Picking a crystal by its volume per atom from crystals that contain phosphorus

The task: among 13 crystals that contain phosphorus, find one with a volume per atom of 23.7 Å³, within 0.8 Å³. Each candidate takes a SevenNet-l3i5 calculation in SevenNet, run one after another.

We already have the mean atomic mass for all of them, as listed below.

| candidate | mean atomic mass (u) |
|---|---|
| Ti6P5C (P2/m) | 38 |
| Ga5SbAsPN2 (Cm) | 60 |
| ScPO4 (I4_1/amd) | 23 |
| Ca3SbP (Pmm2) | 55 |
| AlIn3Bi2P2 (R3m) | 106 |
| In6As4PN (Pmm2) | 86 |
| AlGa5P3N3 (Cm) | 43 |
| Y4PSe3 (Pm-3m) | 78 |
| TiInP2 (P4/mmm) | 56 |
| GaInSbP (R3m) | 84 |
| AlInP2 (P-4m2) | 51 |
| TaNb2PO10 (P4mm) | 40 |
| K4HgP2 (R-3m) | 60 |

We can use a trend from earlier results: in crystals that contain phosphorus, a higher mean atomic mass usually comes with a larger volume per atom.

We start with In6As4PN. Its volume per atom comes out as 26.3 Å³.

Too high. We pick a crystal with a lower mean atomic mass, Y4PSe3 (78 u), and get 23.8 Å³.

This is the crystal we were looking for.